The search is for a crystal among 12 crystals of space group I-4m2 whose transverse speed of sound is 3.001 km/s within 0.040 km/s. Calculations with PET-OMat-S in UPET 0.3.1 are done for one candidate at a time.

Already known for each candidate is the mean atomic mass, as listed here:

| candidate | mean atomic mass (u) |
|---|---|
| Be4CdSe3S2 | 44.9 |
| Mg3Se2S | 43.8 |
| Mg3SeS2 | 36.0 |
| FeCo2Ni | 58.1 |
| MgCdNi4O8 | 35.7 |
| Ga2InSb3 | 103.3 |
| SrZnPdGe2 | 80.9 |
| Ga2InBi3 | 146.9 |
| ScAl2N3 | 23.5 |
| Ga2InAs3 | 79.8 |
| CoPdB2 | 46.7 |
| TiPtRuSi2 | 80.0 |

The choice was guided by a trend seen in earlier results for crystals of space group I-4m2: a higher mean atomic mass mostly comes with a lower transverse speed of sound.

For Mg3Se2S, taken as the first candidate, 2.407 km/s is obtained. As the result is below the target, ScAl2N3 was chosen next for its lower mean atomic mass (23.5 u). This gives 4.856 km/s. A linear estimate from the last two results places the target near a mean atomic mass of 38.9 u. The closest remaining candidate is Mg3SeS2, at 36.0 u, which gives 2.664 km/s. A straight line through the last two results puts the target at a mean atomic mass of about 34.1 u. Of the remaining candidates, MgCdNi4O8 comes nearest (35.7 u), and it gives 3.034 km/s. With the target of 3.001 km/s matched within tolerance, the search ends at this crystal after four runs.